## Selection of a crystal with a given volume per atom from crystals that contain antimony

A volume per atom of 10.7 Å³, to within 0.6 Å³, is sought among 12 crystals that contain antimony. One candidate at a time is calculated with PBEsol in VASP.

Known values of the mean atomic mass are given for all candidates in the following table.

| candidate | structure | mean atomic mass (u) |
|---|---|---|
| IrSbTe | Pca2_1 | 147.19 |
| Ga2In6SbAs7 | Amm2 | 92.16 |
| NaLaMg4Sb4 | P2/m | 74.62 |
| Al2SbCl | R-3m | 52.79 |
| Hg2SbI | P3m1 | 162.46 |
| AlGaIn3Sb5 | Cm | 105.00 |
| MnNiSb | half-Heusler | 78.46 |
| BaFe2SbP | I4mm | 80.35 |
| EuZnSb | P6_3/mmc | 113.03 |
| Bi3Sb | Fm-3m | 187.17 |
| BSbN2 | R3m | 40.15 |
| Al2InSb3 | P3m1 | 89.01 |

The choice is guided by earlier results for crystals that contain antimony, in which the volume per atom is mostly larger where the mean atomic mass is higher.

A first calculation is made for Hg2SbI, giving 32.1 Å³.

Too high a value calls for a lower mean atomic mass, and BSbN2, with 40.15 u, is calculated next, yielding 10.5 Å³.

The crystal looked for is thus identified, its result matching the target of 10.7 Å³.